### Which strain along [110] under uniaxial stress gives the wanted band gap for AlIn2As3 (I-4m2)

At which strain along [110] under uniaxial stress does the band gap of AlIn2As3 (I-4m2) equal 0.76 eV, within 0.01 eV? Calculations with r2SCAN in VASP 6.6.1 settle it. The search is limited to -3, -2, -1 and 0 %. Runs cannot be made at any other setting.

At 0 %, the first calculation gives 0.79 eV. The first run used the setting at one end of the range. Its value was too high. Only settings on one side remain. The next run uses −2 %. It gives 0.73 eV.

The last two runs define a straight line. It meets the target near −1.0 %. The run is made at −1 %, the nearest setting, and gives 0.76 eV. This lies within the tolerance. The search took three runs.

The following table gathers every run from the text. Each appears in the order it was made.

```
strain (%)  band gap (eV)
0                    0.79
−2                   0.73
−1                   0.76
```